Find the biaxial strain in the (001) plane that brings the minimum direct gap of InBP2 (P-4m2) to 0.927 eV within 0.005 eV. Calculations use G0W0@PBE in VASP. The geometries used here come from relaxations with PBE. Calculations can only be run at the following settings: 0, +1, +2 and +3 %.

We start at 0 % and obtain 1.033 eV. The first run, at the outermost setting, gave a value that is too high. With that, the search can only move in one direction. Next comes +2 %, with a result of 0.968 eV. A straight line through the two latest results meets the target near +3.3 %, so the next run is at +3 %: 0.926 eV. That is close enough to the target, so we stop here.